Zr3MoC4 (C2/m): finding the strain along [001] under uniaxial stress that gives the wanted mean nearest-neighbour distance

I wanted the strain along [001] under uniaxial stress at which Zr3MoC4 (C2/m) has a mean nearest-neighbour distance of 2.2838 Å, to within 0.0010 Å. To find it, I ran PBE in SIESTA. The only settings available for runs are 0, +1.5, +3 and +4.5 %.

First run: 0 %, result 2.2725 Å. The result so far is too low. Since stretching a crystal usually moves its atoms apart, I moved to +1.5 %, which gives 2.2802 Å. Right direction, not far enough yet. Next is +3 %, giving 2.2861 Å. Between +1.5 % and +3 % there is no further setting to try, and neither result is close enough to 2.2838 Å. The nearer of the two is +3 %, at 2.2861 Å. If the result changed linearly between them, the target would be reached near +2.4 %.